Searching crystals of space group P4/mmm for a chosen elastic constant C44

Among 11 crystals of space group P4/mmm, which has an elastic constant C44 of 53 GPa? We accept a deviation of 6 GPa. The elastic constant C44 comes from PBE calculations in the unnamed code, one candidate at a time. Earlier calculations give the volume per atom of each candidate:

| candidate | volume per atom (Å³) |
|---|---|
| TaWC2 | 10.838 |
| TaMoC2 | 10.823 |
| TaCrC2 | 10.316 |
| K2TaSbO6 | 13.001 |
| Zr2CN | 12.582 |
| GaPb2SbO6 | 13.023 |
| NiSnPF | 17.427 |
| V2SiC | 11.787 |
| Fe2CoPd | 12.725 |
| La2TlCdAg4 | 24.152 |
| Mg6Zn2BN | 17.439 |

In crystals of space group P4/mmm, a larger volume per atom tends to come with a lower elastic constant C44. Earlier results show this, and it steers the next pick.

1. We start with Mg6Zn2BN, which gives 22 GPa.
2. That is too low. So we take a crystal with a smaller volume per atom: NiSnPF, at 17.427 Å³. It gives 14 GPa.
3. With NiSnPF, the value moved away from the target. So the volume per atom does not settle the result by itself. We keep searching. Since the value is too low, the next candidate has a smaller volume per atom. That is GaPb2SbO6, with 13.023 Å³. Its result is 58 GPa.

GaPb2SbO6 gives 58 GPa and so meets the target. That took three runs.